Screening crystals of space group I-4 for a prescribed band gap

We search 12 crystals of space group I-4 for a band gap of 1.59 eV, allowing a tolerance of 0.10 eV. Each candidate is treated individually with VASP 6.6.1 at the HSE06 level. Prior to these calculations, all structures had been relaxed using PBEsol.

The candidates and their known mean atomic mass are listed as follows.

```
candidate   mean atomic mass (u)
In2CdSe4                   93.99
GaInCu2Se4                 78.44
ScGaB2N4                   24.04
ZnCu2GeS4                  49.17
Ga2AgAuS4                  71.57
Al4GaAs5                   55.23
Cd2GeSnP4                  67.51
ZnCu2GeTe4                 96.94
GaPO4                      27.45
MgGaInTe4                 102.75
BaCdWMoO8                  54.79
ZnCu2GeSe4                 72.62
```

Among crystals of space group I-4, previous calculations indicate that a higher mean atomic mass generally accompanies a smaller band gap, and the selection is made accordingly. The search starts with Al4GaAs5, which gives 2.13 eV. With the result too high, Cd2GeSnP4 is selected for its higher mean atomic mass (67.51 u). Its calculated value is 1.53 eV. Its result meets the target of 1.59 eV, so this is the crystal that was looked for.